The search covers 16 crystals that contain aluminium. Maximum zone-centre phonon frequency without LO shift is calculated successively with MACE-MPA-0 in MACE until a value within 20 cm⁻¹ of 624 cm⁻¹ is found.

The mean nearest-neighbour distance of each candidate is known from earlier calculations:

| candidate | mean nearest-neighbour distance (Å) |
|---|---|
| AlGaIn2O6 (P-6m2) | 1.9824 |
| Al2Co3Ni2Cu3 (Pm) | 2.4735 |
| Sc2AlSi2 (Immm) | 2.5748 |
| Al5Cu (P-3m1) | 2.7108 |
| Sc2AlInN4 (P2/m) | 2.1909 |
| Y5Al3O12 (P-1) | 1.9987 |
| AlN (wurtzite) | 1.9046 |
| AlPt (CsCl type) | 2.6656 |
| Al2CoNi2 (I4/mmm) | 2.4485 |
| MnAlCdCu (P4mm) | 2.6317 |
| TaNbAl2O8 (I-4) | 1.8367 |
| AlCu (Fd-3m) | 2.6103 |
| AlCo2Sb (Pmn2_1) | 2.4777 |
| AlNiRh (P3m1) | 2.4740 |
| Al3Cu (Cu3Au type) | 2.7675 |
| Al8AsP7 (R3) | 2.3449 |

Among crystals that contain aluminium, a larger mean nearest-neighbour distance has mostly gone with a lower maximum zone-centre phonon frequency without LO shift in earlier results, and the search uses this.

Candidate 1: AlN, result 723 cm⁻¹.

Since the value is above the target, Y5Al3O12 is chosen for its larger mean nearest-neighbour distance (1.9987 Å). Result: 692 cm⁻¹.

Fitting a straight line to the last two points gives a mean nearest-neighbour distance of about 2.2051 Å. Sc2AlInN4, at 2.1909 Å, is the nearest match left. It yields 612 cm⁻¹.

This crystal is the one that was looked for.